### Tuning the mean nearest-neighbour distance of Si5Ge4Sn (R3m) by pressure

To find the pressure at which Si5Ge4Sn (R3m) had a mean nearest-neighbour distance of 2.3749 Å, within 0.0020 Å, a series of PBEsol calculations was run in VASP. Runs were possible at 0, 1, 2 and 4 GPa and at no intermediate or further settings.

At 2 GPa, the first run gave 2.3932 Å.

The result up to this point had been too high. As pressure usually brings the atoms closer together, 4 GPa lay on the side that should correct this, and it gave 2.3757 Å.

The result lay within the tolerance of the target, so the search for 2.3749 Å was complete after two runs.